We search 12 crystals that contain nitrogen for one whose minimum direct gap equals 3.88 eV within 0.20 eV. Each candidate in turn gets a calculation with MGGAC in VASP. We use crystal structures that r2SCAN relaxed beforehand. We start from the mean atomic mass of each candidate, which the table gives:

| candidate | structure | mean atomic mass (u) |
|---|---|---|
| Al5InN6 | P3m1 | 27.8 |
| ZnGeN2 | R-3m | 41.5 |
| BN | zinc blende | 12.4 |
| MgZrN2 | R-3m | 35.9 |
| AlN | wurtzite | 20.5 |
| ZnSiN2 | R-3m | 30.4 |
| MgCN2 | R-3m | 16.1 |
| ZnSnN2 | R-3m | 53.0 |
| Al2GaAsN2 | Cm | 37.8 |
| Al2GaN3 | P4/nmm | 27.6 |
| Y2AlInN4 | P3m1 | 47.0 |
| Sc2AlInN4 | P3m1 | 36.0 |

The choice follows a trend from earlier results for crystals that contain nitrogen: those with a higher mean atomic mass mostly have a smaller minimum direct gap. The first candidate, MgZrN2, gives 2.72 eV. This is too low, so the next candidate has a lower mean atomic mass: ZnSiN2, with 30.4 u. It gives 3.89 eV. With this result, the search has found the crystal it needs.